Which of 12 crystals that contain aluminium has a minimum direct gap of 1.100 eV, within 0.200 eV? The minimum direct gap is calculated for one candidate at a time, with HSE06 in the unnamed plane-wave code. Before these calculations, the crystal structures had been relaxed with another method, r2SCAN.

The mean atomic mass of each candidate is already known:

```
candidate          structure  mean atomic mass (u)
ScAlO3      cubic perovskite                    24
LuAl2InO6             P4/mmm                    44
LaLuAl2O6              I-42m                    46
AlGaIn3Sb5               R3m                   105
AlIn2Sb2As              P3m1                    96
Ca2TaAlO6              Fm-3m                    38
NaAlS2                 I-42d                    29
Y2AlN3                  Immm                    41
ScAl2GaN4             P4/mmm                    28
Al2GaInSb4             P-4m2                    91
Sc2AlGaO6                 Cm                    28
Al6As5P                   Cm                    47
```

Earlier results for crystals that contain aluminium show a trend. Those with a higher mean atomic mass mostly have a smaller minimum direct gap. This guides the choice.

Candidate one is NaAlS2. Its calculated minimum direct gap is 4.768 eV.

That is too high. So a crystal with a higher mean atomic mass comes next: Al2GaInSb4, whose mean atomic mass is 91 u. It gives 1.178 eV.

Close enough. This is the crystal with a result near 1.100 eV, and no more candidates are needed.